At what share of Sn replaced by Ge does SiSnC2 (R3m) reach a volume per atom of 11.60 Å³, within 0.10 Å³? Calculations with PET-MAD-S 1.6 in UPET can answer that, as follows. Only the following settings can be run: 0, 25, 50, 75 and 100 %.

At 50 % the result is 12.17 Å³. The value is above the target. With only one point the direction is unknown, so I tried 0 % next, which gives 13.18 Å³. From a straight line through the two most recent results, the target should be at about 78 %. The run at 75 %, as close as possible to that, gives 11.66 Å³. That counts as a match for the target, and the search is finished after three runs.